## Screening films that contain lithium for a target band gap

Of 12 films that contain lithium, which reaches a band gap of 5.33 eV (tolerance 0.20 eV)? Each candidate is calculated in turn with PBEsol in VASP.

Known mean nearest-neighbour distance per candidate, taken from previous calculations:

```
candidate       crystal structure                     film  mean nearest-neighbour distance (Å)
Li3Ag2Br5(001)                  –  14 Å, Ag at the surface                               2.7058
Na2Li3Br5(001)                  –  14 Å, Na at the surface                               2.7009
LiBi2(010)                   Cmcm                   15.3 Å                               3.1277
LiAgF2(10-10)                R-3m                    3.4 Å                               1.9089
LiFeAs(100)                P4/nmm                    3.7 Å                               2.3974
LiMg7(11-20)                P-6m2                    4.8 Å                               3.0614
LiBO2(010)                 P2_1/c                    6.6 Å                               1.4859
Li6SbAs(10-10)               R-3m                    6.5 Å                               2.5200
LiInO2(11-20)                R-3m                    6.4 Å                               1.9927
LiHg(110)               CsCl type                    6.9 Å                               2.7983
LiCl(110)                       –   7 Å, Li at the surface                               2.3648
LiInF4(010)                  Pbcn                   11.7 Å                               1.9585
```

Earlier results for films that contain lithium show that a larger mean nearest-neighbour distance mostly goes with a smaller band gap. This guides the choice of the next candidate.

First candidate: LiFeAs(100), with a band gap of 0.00 eV. A smaller mean nearest-neighbour distance should raise the result. Candidate LiAgF2(10-10) (1.9089 Å) gives 0.00 eV. Being below the target, this result points to a crystal with a smaller mean nearest-neighbour distance. LiBO2(010), whose mean nearest-neighbour distance is 1.4859 Å, gives 5.24 eV. The target was 5.33 eV, and this crystal meets it. Search stopped after three runs.